The task is to find the share of Li replaced by Cs that brings the volume per atom of LiF (rock salt) to 16.63 Å³ within 0.90 Å³. To this end, calculations were performed with PBEsol in Quantum ESPRESSO 7.5. Only the settings 0, 25, 50, 75 and 100 % are open to calculation in the present work.

The initial run was made at 75 % and produced 23.85 Å³.
To determine the direction of change, given that the value is too high, a second run was made at 50 %. It produced 20.78 Å³.
A straight line through the last two runs reaches the target at about 16 %. The nearest available setting is 25 %, which gave 16.43 Å³.
The result is within the tolerance, so no further runs are required.